For La2O3 (P6/mmm), the electronic permittivity should be 3.735, within 0.004. Which biaxial strain in the (0001) plane gives this? LDA calculations in Quantum ESPRESSO 7.5 are used to find out. Before these calculations, the structures were relaxed with PBEsol. The available settings are -2, -1, 0, +1 and +2 %, and no others.

At 0 %, the first run gives 3.712. This is too low. One run does not show which way to go. So a second run is made at +2 %. It gives 3.679. From the last two runs, a straight line puts the target at about -1.4 %. The nearest setting is -1 %. There we get 3.736. The value lies within the tolerance, so we stop.